We look for a crystal among 11 crystals of space group R3m whose longitudinal speed of sound is 4.92 km/s, to within 0.07 km/s. Each candidate is calculated separately with Stillinger-Weber, using LAMMPS 22 Jul 2025.

We already know the mean atomic mass of all candidates, as listed here.

| candidate | mean atomic mass (u) |
|---|---|
| Cd4HgSe4S | 100 |
| Zn6CdTe5Se2 | 93 |
| Cd5TeS4 | 82 |
| Hg5TeSeS3 | 131 |
| Cd2Hg5Se7 | 127 |
| Cd3HgSe3S | 101 |
| Zn5Cd2Te7 | 103 |
| Zn2TeS | 73 |
| Zn3HgSeS3 | 71 |
| Zn7Se3S4 | 59 |
| Cd3HgTe3S | 119 |

The choice is guided by earlier results for crystals of space group R3m. In those, crystals with a higher mean atomic mass mostly show a lower longitudinal speed of sound.

Run 1: Cd4HgSe4S, which gives 3.94 km/s.

The value falls short of the target. A candidate with a lower mean atomic mass is Zn3HgSeS3 (71 u), and its result is 4.90 km/s.

This crystal is therefore the one we were looking for, and the search ends after two runs.